Exercise: at which strain along [010] under uniaxial stress does the density of ThO2 (Pnma) reach 11.008 g/cm³, within 0.010 g/cm³? We answer this with calculations using PBEsol in the unnamed code. The allowed settings are -2, -1, 0, +1 and +2 %. We cannot run a calculation at any other setting.

First, a run at 0 %. This gives 10.907 g/cm³. The value so far is too low. We know that stretching a crystal usually lowers its density. So the next setting is −1 %, on the side this points to. It gives 10.958 g/cm³. Draw a straight line through the last two results. It meets the target near −2.0 %. We run at −2 %, the closest setting. The result is 11.010 g/cm³. The target of 11.008 g/cm³ is reached within the tolerance. The search ends after three runs.